The question is what share of Bi replaced by Sc brings the maximum zone-centre vibration frequency of Bi2SeO2 (I4/mmm) to 679.15 cm⁻¹, give or take 10.00 cm⁻¹. It is settled by PBEsol calculations in the unnamed plane-wave code. The choice is restricted to 0, 25, 50, 75 and 100 %.

First run at 0 %: the result is 473.17 cm⁻¹. 25 % comes next and gives 556.65 cm⁻¹. The opening run, made at the end of the range, came out too low, which left only one direction to search. Drawing a straight line through the last two results puts the target near 62 %. At 50 %, the nearest available, the value is 606.85 cm⁻¹.

The last two runs, joined by a straight line, point to about 86 %. The run is made at 75 %, the nearest setting, and gives 641.61 cm⁻¹. Closer, but not there yet. Going on to 100 % gives 678.92 cm⁻¹. This lies close enough to the target of 679.15 cm⁻¹, and the search stops after five runs.